At which share of Se replaced by Te does the lattice parameter a of ZrSeS (single layer) reach 3.77 Å within 0.01 Å? Determined by calculations with r2SCAN in VASP 6.6.1. Calculations can be run at 0, 25, 50 and 75 % and at no other settings.

The first run, at 0 %, gives 3.75 Å.

Since the first run, at an extreme setting, fell short, the remaining candidates all lie on one side. 50 % gives 3.79 Å.

The last two runs, joined by a straight line, put the target near 25 %. At 25 %, the closest setting available: 3.77 Å.

That matches 3.77 Å within tolerance, and the search stops here, after three runs.